# The maximum zone-centre phonon frequency without LO shift of crystals that contain strontium: a screening for a specified value

This search aims to identify, among 8 crystals that contain strontium, one whose maximum zone-centre phonon frequency without LO shift equals 124 cm⁻¹ within 20 cm⁻¹. The maximum zone-centre phonon frequency without LO shift of each candidate is computed individually with PW91 in SIESTA.

Values of the volume per atom from earlier calculations are available for all candidates and are collected below.

```
candidate,structure,volume per atom (Å³)
Ba2SrHf3O9,P4/mmm,14.6
Sr2TiNbSe6,P4/mmm,26.4
Sr3In,Fm-3m,39.4
SrAl2,cubic Laves,23.7
Sr2NbSnO6,P4/mmm,14.2
SrTi2PbO6,Fm-3m,12.3
SrSnS2,Pmm2,26.8
Sr2TiNbS6,P4/mmm,22.5
```

The choice of the next candidate is guided by earlier results for crystals that contain strontium, in which a larger volume per atom is mostly accompanied by a lower maximum zone-centre phonon frequency without LO shift. The first crystal taken up is Sr2NbSnO6, and its maximum zone-centre phonon frequency without LO shift is found to be 659 cm⁻¹. Since the value exceeds the target, the next candidate should have a larger volume per atom. The calculation for SrSnS2, whose volume per atom is 26.8 Å³, gives 224 cm⁻¹. As the value is too high, a candidate with a larger volume per atom is selected, namely Sr3In, with 39.4 Å³. Its result is 115 cm⁻¹. With this result inside the tolerance, the search identifies this crystal as the one sought.